Finding a crystal with a specified volume per atom among crystals of space group R3m

We ask which of 12 crystals of space group R3m has a volume per atom of 21.757 Å³, within 0.800 Å³. We compute the volume per atom for one candidate at a time with vdW-DF-cx in SIESTA. The following table gives the known mean atomic mass for all candidates.

| candidate | mean atomic mass (u) |
|---|---|
| GeSb2Te2Se2 | 104 |
| AgInTe2 | 119 |
| PbIBr | 138 |
| AlCuBrN | 46 |
| BaTiO3 | 47 |
| BeSiP2 | 25 |
| Al4SbAs2P | 51 |
| AlAgPCl | 50 |
| ZnGeN2 | 42 |
| MgCdSe2 | 74 |
| ZrTiPb2O6 | 65 |
| InTlSe2 | 119 |

The choice of candidates follows a trend in earlier results for crystals of space group R3m. There, a higher mean atomic mass mostly comes with a larger volume per atom. We compute BaTiO3 first and obtain 12.879 Å³. The result undershoots. A higher mean atomic mass should help, so we take MgCdSe2 (74 u). It returns 27.937 Å³. The last two results define a straight line. It meets the target at a mean atomic mass of roughly 63 u. We take ZrTiPb2O6 (65 u), the nearest candidate left, and obtain 13.352 Å³. The search ends without a match. The results so far and the search rule place the wanted crystal at a mean atomic mass between 65 u and 74 u. No untried candidate has a mean atomic mass in that range. The closest result was that of MgCdSe2, at 27.937 Å³.